Finding the right biaxial strain in the (110) plane for a chosen density in BAs (zinc blende)

Calculations with PBEsol, run in VASP 6.6.1, are used here to find the biaxial strain in the (110) plane that brings the density of BAs (zinc blende) to 5.130 g/cm³ within 0.010 g/cm³. The calculations can only be run at a fixed set of settings: -1, 0, +1 and +2 %.

Starting at 0 %, the calculation gives 5.221 g/cm³.

The result so far is too high, and physics points the way: stretching a crystal usually lowers its density. Moving accordingly to +1 % gives 5.133 g/cm³.

Close enough: the search is complete.